**Determination of the biaxial strain in the (0001) plane at which SiC (P-6m2) attains a prescribed maximum zone-centre phonon frequency without LO shift**

For SiC (P-6m2), the biaxial strain in the (0001) plane is sought at which the maximum zone-centre phonon frequency without LO shift amounts to 886.75 cm⁻¹, with a tolerance of 8.00 cm⁻¹. Calculations with rev-vdW-DF2 in VASP serve to find it. The settings open to calculation are restricted to 0, +1.2, +2.4 and +3.6 %.

The search is begun at +2.4 %, where 909.64 cm⁻¹ is obtained. The value obtained is too high. To establish which way to go, a further run is carried out at +1.2 %, which yields 953.20 cm⁻¹. The value moved away from the target. A run on the other side, at +3.6 %, follows and yields 867.78 cm⁻¹. No setting meets the tolerance. The settings +2.4 % and +3.6 % are neighbours, and their results enclose the target of 886.75 cm⁻¹ without either coming close enough. Of the two, +3.6 % comes closest, giving 867.78 cm⁻¹. Interpolating linearly between them, the target would be reached at about +3.1 %.

The complete set of runs discussed above is given in the table that follows, arranged in the order of execution.

```
strain (%)  max. phonon at Γ, no LO shift (cm⁻¹)
2.4                                       909.64
1.2                                       953.20
3.6                                       867.78
```